Calculations with PBEsol in Quantum ESPRESSO 7.5 serve to establish the strain along [0001] under uniaxial stress at which ZnSe (wurtzite) attains a volume per atom of 22.37 Å³, within 0.01 Å³. The available runs are restricted to the settings -0.5, 0, +0.5 and +1 %.

A first calculation at 0 % gives 22.33 Å³.

It is known that stretching a crystal usually gives it more volume. With the present value too low, the appropriate next setting is +1 %, and it gives 22.43 Å³.

A linear estimate from the last two runs places the target near +0.40 %. The closest setting available, +0.5 %, yields 22.38 Å³.

The result agrees with the target of 22.37 Å³ within the tolerance, so no further run is needed.

The following table summarises every run in the order in which it was carried out.

| strain (%) | volume per atom (Å³) |
|---|---|
| 0 | 22.33 |
| 1 | 22.43 |
| 0.5 | 22.38 |